In this example we search for a value of the share of Ge replaced by Si. At that value, the formation energy of Ti2TaPd3Ge3 (Amm2) should be −0.7569 eV/atom, give or take 0.0080 eV/atom. We use PBEsol in VASP 6.6.1 for every run. Only the following settings can be chosen for a run: 0, 33.3, 66.7 and 100 %.

First we try 100 %. We obtain −0.8105 eV/atom.
A result that is too low at the outermost setting leaves only one direction open. The subsequent run therefore used 33.3 %, for which the value was −0.6984 eV/atom.
A linear estimate from the last two runs points to about 68 %. We cannot use that exact value. The closest setting is 66.7 %, and it gives −0.7589 eV/atom.
The result is close enough to the target of −0.7569 eV/atom. We can stop the search now.